### Screening sulfur-doped crystals for a target change in volume per atom

Goal: one of 9 sulfur-doped crystals with a change in volume per atom of 2.8 %, within 0.2 %. Candidates are calculated singly with r2SCAN in the unnamed code.

For each candidate, the distance to the site's neighbours from earlier calculations is:

| candidate | crystal structure | defect | mean distance to neighbours (Å) |
|---|---|---|---|
| Hf3NbC4 | R-3m | S-doped, cell of 32 atoms | 2.467 |
| ZnAg2SiO4 | Pc | S-doped, cell of 32 atoms | 2.147 |
| In2AsP | R3m | S-doped, cell of 28 atoms | 2.649 |
| Sr3Al2O6 | I4/mmm | S-doped, cell of 44 atoms | 2.216 |
| GeSb2Te4 | R3m | S-doped, cell of 28 atoms | 2.683 |
| Ti2N | I4_1/amd | S-doped, cell of 30 atoms | 2.248 |
| AlInAsP | R3m | S-doped, +3% biaxial strain in the (0001) plane, cell of 28 atoms | 2.617 |
| TaNbN2 | Imm2 | S-doped, cell of 32 atoms | 2.336 |
| YBi2BrO4 | P4/mmm | S-doped, cell of 32 atoms | 3.648 |

Earlier results for sulfur-doped crystals show that those with a larger distance to the site's neighbours mostly have a smaller value of change in volume per atom. I use this to choose the next candidate. The search begins with S-doped Hf3NbC4. Its change in volume per atom is 2.4 %. Too low, so I move to a smaller distance to the site's neighbours and pick S-doped TaNbN2 (2.336 Å). The result is 2.7 %. The result lies within the tolerance, so this crystal is the one sought.